# Control of the share of Al replaced by In to set the lattice parameter a of Al3Ni (R-3m)

For Al3Ni (R-3m), the share of Al replaced by In required for a lattice parameter a of 5.47 Å within 0.05 Å is located by successive PBE runs in VASP 6.6.1. Calculations are available only at the following settings: 0, 33.3, 50, 83.3 and 100 %.

At 33.3 %, the initial calculation yields 5.27 Å.

Since the value is too low and its dependence on the setting is unknown, a second point at 50 % is calculated: 5.45 Å.

This lies within the tolerance, and the search ends.